**Searching films with (11-20) faces for one with a wanted electron affinity**

To find, among 12 films with (11-20) faces, the one with an electron affinity of 4.686 eV, within 0.030 eV, I calculated the candidates one by one using LDA in GPAW. Before these calculations, the structures were relaxed with PBEsol. For each candidate, the band gap is known from earlier calculations. Here they are:

| candidate | crystal structure | film | band gap (eV) |
|---|---|---|---|
| Hg2AsI(11-20) | R3m | 6.8 Å | 1.6 |
| Ga3AsP2(11-20) | P3m1 | 7.8 Å | 1.1 |
| Al2GaAs2P(11-20) | P3m1 | 4.0 Å | 1.8 |
| GeS(11-20) | R3m | 7.5 Å | 0.9 |
| Ga4AsPN2(11-20) | – | 7 Å, P at the surface | 0.6 |
| GeTe(11-20) | R3m | 8.3 Å | 0.6 |
| LiInTe2(11-20) | P3m1 | 6.8 Å | 1.1 |
| Si3SnC4(11-20) | P3m1 | 6.4 Å | 0.7 |
| GaAlN2(11-20) | – | 8 Å, Al at the surface | 2.2 |
| Si3Ge(11-20) | R3m | 5.8 Å, H-capped | 1.4 |
| Al2TeC(11-20) | R3m | 7.3 Å | 0.8 |
| InAuTe2(11-20) | P3m1 | 9.1 Å | 0.9 |

In earlier results for films with (11-20) faces, the ones with a larger band gap mostly have a smaller electron affinity, so I picked candidates with that in mind.

1. To begin with I took Si3Ge(11-20), which gave 3.506 eV.
2. This was too low, which called for a smaller band gap. I chose Ga4AsPN2(11-20) at 0.6 eV, and the result was 4.709 eV.

That matches 4.686 eV, so this crystal is the one the search was after.